### Biaxial strain in the (001) plane as a control on the strain normal to the plane of K2CuSb (Cmcm)

We ask at which biaxial strain in the (001) plane the strain normal to the plane of K2CuSb (Cmcm) reaches −0.877 %, within 0.200 %, and answer this with calculations using r2SCAN in VASP. We restrict the runs to -2, -1, +1 and +2 %, and no intermediate settings are computed.

Starting at −1 %, we find 0.940 %.

The value so far is too high. Since a crystal that is stretched in a plane usually gets thinner across it, the search moves to +2 %, which gives −1.759 %.

Drawing a straight line through the two latest results puts the target near +1.0 %. At +1 %, the closest setting on offer, the result is −0.897 %.

With this result inside the tolerance, the search concludes.